# Screening crystals that contain carbon for a target volume per atom

The task is to find, among 10 crystals that contain carbon, a crystal whose volume per atom is 11.27 Å³ within 0.20 Å³. Each candidate is computed in turn with RPBE in the unnamed code.

The mean atomic mass of each candidate is already known and listed below.

```
candidate,mean atomic mass (u)
HfC (rock salt),95
TiC (WC type),30
WC (WC type),98
TiC (rock salt),30
Ti3AlC (Pm-3m),37
Pd3PbC (Pm-3m),108
Be2C (antifluorite),10
SiC (wurtzite),20
SiC (zinc blende),20
SiC (P6_3mc),20
```

To guide the choice, we use a trend from earlier results for crystals that contain carbon: those with a higher mean atomic mass mostly have a larger volume per atom.

1. We begin with Be2C and obtain 6.90 Å³.
2. Too low, then. Next is WC, whose mean atomic mass of 98 u is higher, and it yields 10.64 Å³.
3. To bring the value up, the next candidate has a higher mean atomic mass: Pd3PbC (108 u). It returns 16.20 Å³.

In this exercise the search finds no crystal. The results so far, read with the guiding rule, narrow the mean atomic mass of the wanted crystal to the range from 98 u to 108 u. No untried candidate has a value in that range. The best result, 10.64 Å³, belongs to WC.